This search targets a band gap of 2.93 eV, within 0.01 eV, for HfTi3O8 (Cm). The variable is the biaxial strain in the (001) plane, and WC calculations in SIESTA supply each value. The structures we use had previously been relaxed with a different method, PBEsol. Only the settings -3.6, -2.4, -1.2 and 0 % enter the calculations, so the answer must come from among them.

We begin at 0 % and obtain 2.87 eV. With the first run at the edge of the range and its value too low, every remaining candidate lies on one side. The search turns to -2.4 % and obtains 2.99 eV. From the last two runs, a linear estimate gives about -1.2 %. The nearest setting we can use is -1.2 %, which yields 2.93 eV. This meets the target of 2.93 eV within the tolerance, so no further runs are needed.

The table below lists every run described above, in the order in which it was made.

```json
[
  {"strain (%)": 0, "band gap (eV)": 2.87},
  {"strain (%)": -2.4, "band gap (eV)": 2.99},
  {"strain (%)": -1.2, "band gap (eV)": 2.93}
]
```